We want the share of Hf replaced by Nb at which Zr2Hf3N5 (C2/m) has a Poisson's ratio of 0.3424, within 0.0010. To find it, runs are made with SevenNet-0 in SevenNet. Only the settings 0, 33.3, 66.7 and 100 % are available for calculation.

At 66.7 %, the starting point, the result is 0.3610. The value is too high. A single run cannot tell us in which direction to move, so we try 33.3 % next, which gives 0.3519.

We are closer but not yet there. A run further on, at 0 %, yields 0.3423. This is within the tolerance of the target, and the search is complete. Between the runs, the value should equal 0.3424 exactly at about 0.3 %, by interpolation.